The aim is to find the share of Pd replaced by Ir at which Pd (fcc) has a Young's modulus of 337.2 GPa, within 30.0 GPa. The runs were made with PET-OMAD-S in UPET. Calculations can be run only at the settings 0, 25, 50, 75 and 100 %, so the answer has to be taken from among these values.

The search starts at 25 %, with a result of 248.6 GPa. This is too low. With only one run, the direction is not yet known, so a second run is made at 0 %. It gives 92.2 GPa. Drawing a straight line through the two latest points puts the target at roughly 39 %. At 50 %, the nearest available setting, the result is 330.8 GPa. Since this falls within the tolerance, the search is complete after three runs.